The aim is to find the biaxial strain in the (0001) plane at which the band gap of LaGaO3 (R-3c) reaches 3.448 eV, within 0.030 eV. Calculations with PW91 in SIESTA 5.4.2 are used to answer this. All structures had first been relaxed using PBE, and these calculations start from the relaxed geometries. Calculations are available only at the settings -1.2, 0, +1.2 and +2.4 %.

The search begins at 0 %, where the result is 3.261 eV.

This is too low. A single run does not show which way the setting should move, so a second run is made at -1.2 %. It gives 3.445 eV. Since this value is within the tolerance of the target value, no further runs are needed.